**The maximum zone-centre phonon frequency without LO shift across crystals of space group P-4m2 and how to hit a target**

Which of 15 crystals of space group P-4m2 has a maximum zone-centre phonon frequency without LO shift of 189 cm⁻¹, within 10 cm⁻¹? We calculate the maximum zone-centre phonon frequency without LO shift for one candidate at a time with Stillinger-Weber in LAMMPS 22 Jul 2025. Earlier calculations give the volume per atom of each candidate, as listed below.

```
candidate  volume per atom (Å³)
ZnHg3Te4                   32.3
ZnCd2HgS4                  23.5
ZnCdTe2                    31.1
HgCdTe2                    33.8
Zn3HgSe4                   24.0
ZnCdSe2                    25.1
Zn2TeS                     24.2
Hg2TeSe                    30.8
Cd2TeSe                    30.7
Zn3HgS4                    21.0
HgZnTe2                    30.9
Hg6SeS5                    25.6
Hg2TeS                     29.1
Hg4TeSeS2                  27.8
CdHg3Te4                   33.8
```

Earlier results for crystals of space group P-4m2 show that those with a larger volume per atom mostly have a lower maximum zone-centre phonon frequency without LO shift, which helps guide the choice here. First up is Hg2TeS, which gives 332 cm⁻¹. That is too high, so we turn to a crystal with a larger volume per atom: CdHg3Te4, whose volume per atom is 33.8 Å³. It gives 193 cm⁻¹. It therefore matches the target of 189 cm⁻¹, and the search is complete.